**Finding a crystal with a given transverse speed of sound among crystals of space group Cm that contain carbon**

Which of 10 crystals of space group Cm that contain carbon has a transverse speed of sound of 3.1 km/s, within 0.1 km/s? The transverse speed of sound is calculated for one candidate at a time with PET-MAD-S 1.6 in UPET 0.3.1. Before choosing, we collect what is already known. Earlier calculations provide the volume per atom for each candidate:

| candidate | volume per atom (Å³) |
|---|---|
| HfTa2Nb3C6 | 11.4 |
| Zr4Hf4C3N5 | 12.2 |
| Si4Ge4SnC | 19.8 |
| ZrHf5CN5 | 11.9 |
| Ag3Te2C3SN3 | 27.1 |
| Ta4VCN4 | 10.5 |
| Ag3TeC3S2N3 | 25.0 |
| Si8GeC3 | 15.9 |
| Ge9C | 20.3 |
| Ta2Nb2CN3 | 11.0 |

Earlier results for crystals of space group Cm that contain carbon show that those with a larger volume per atom mostly have a lower transverse speed of sound. This rule guides the choice of the next candidate. Candidate 1 is Si4Ge4SnC, with a calculated transverse speed of sound of 3.5 km/s. Too high. Following the rule of thumb, we pick Ge9C, with a larger volume per atom of 20.3 Å³. The result is 3.0 km/s. This result is within the tolerance, so this is the crystal being sought.